# The biaxial strain in the (110) plane that gives AlN (zinc blende) a chosen strain normal to the plane

The task is to find a biaxial strain in the (110) plane for AlN (zinc blende). At that biaxial strain in the (110) plane, the strain normal to the plane should be −0.67 %, within 0.07 %. Calculations with PBE+D3 in CP2K 2026.2 answer this. The settings at which a calculation may be performed are restricted to -1.6, -0.8, +0.8 and +1.6 %.

The search begins at −1.6 %. There the value is 0.80 %. So far the result was too high. It is known that a crystal that is stretched in a plane usually gets thinner across it. That pointed to +0.8 % as the next setting. The run gave −0.35 %. The last two runs give a straight line. That line hits the target at roughly +1.47 %. So the next run is at +1.6 %. It yields −0.67 %. The target is −0.67 %, and this is within the tolerance. We stop here.